Our task is to find, among 10 films with (110) faces that contain gold, a crystal with a work function of 3.584 eV, within 0.040 eV. Each candidate is calculated in turn with PBE, using VASP.

Earlier calculations provide the mean nearest-neighbour distance for each of the candidates, and we collect these values in the table that follows.

```
candidate        crystal structure                     film  mean nearest-neighbour distance (Å)
LuAu(110)                CsCl type                   15.0 Å                                 3.00
MgAu(110)                CsCl type                    4.7 Å                                 2.80
HfAuPd(110)                      –  10 Å, Au at the surface                                 2.78
Ga2Cu5Au3(110)                   –  10 Å, Ga at the surface                                 2.69
CdAuSb(110)           half-Heusler                   11.8 Å                                 2.84
Ni2AuSn(110)               Heusler                    4.4 Å                                 2.62
YAu(110)                 CsCl type                   10.2 Å                                 3.00
InAu2Sn2Bi(110)                  –   9 Å, Bi at the surface                                 2.91
NiAu(110)                   P4/mmm                    6.3 Å                                 2.62
MnCo2Au(110)                  Pmm2                    8.6 Å                                 2.46
```

For films with (110) faces that contain gold, earlier results suggest that the mean nearest-neighbour distance and the work function tend to move in opposite directions: a larger mean nearest-neighbour distance mostly comes with a smaller work function. This helps us choose among the candidates.

The search opens with InAu2Sn2Bi(110), whose calculated work function is 4.110 eV.

As the last result is too high, we pick LuAu(110), whose mean nearest-neighbour distance of 3.00 Å is larger, and find 3.593 eV.

Since this is within the tolerance of the target, this crystal is the one we were looking for.